The study searches 12 films with (110) faces that contain nitrogen for one with a minimum direct gap of 1.982 eV, within 0.060 eV. We compute the minimum direct gap for one candidate after another, using r2SCAN in the unnamed plane-wave code. Earlier calculations give the mean nearest-neighbour distance of each candidate, as the table lists.

| candidate | crystal structure | film | mean nearest-neighbour distance (Å) |
|---|---|---|---|
| ScAlN2(110) | P4/mmm | 15.0 Å | 2.10 |
| Sc3In2N5(110) | C2/m | 9.1 Å | 2.12 |
| ScN(110) | zinc blende | 5.1 Å | 2.04 |
| YSc2N3(110) | I4/mmm | 4.6 Å | 2.17 |
| LiGe2N3(110) | Cmc2_1 | 14.3 Å | 1.84 |
| GaAlN2(110) | – | 8 Å, Al at the surface | 2.04 |
| In2PN(110) | – | 8 Å, N at the surface | 2.27 |
| YSc3InN5(110) | I4mm | 6.9 Å | 2.22 |
| GaN(110) | zinc blende | 9.5 Å | 1.90 |
| ScInN2(110) | P4/mmm | 11.4 Å | 2.24 |
| YScInN3(110) | I4mm | 4.7 Å | 2.22 |
| Sc4InN5(110) | I4/mmm | 4.5 Å | 2.15 |

The search draws on earlier results for films with (110) faces that contain nitrogen, in which the minimum direct gap is mostly smaller where the mean nearest-neighbour distance is larger.

1. The search starts with ScInN2(110) and yields 0.954 eV.
2. Too low. The next candidate, ScN(110), has a smaller mean nearest-neighbour distance (2.04 Å) and yields 1.839 eV.
3. The value falls short, so we move to GaN(110), with a smaller mean nearest-neighbour distance of 1.90 Å. It returns 2.011 eV.

This crystal meets 1.982 eV, and the search concludes.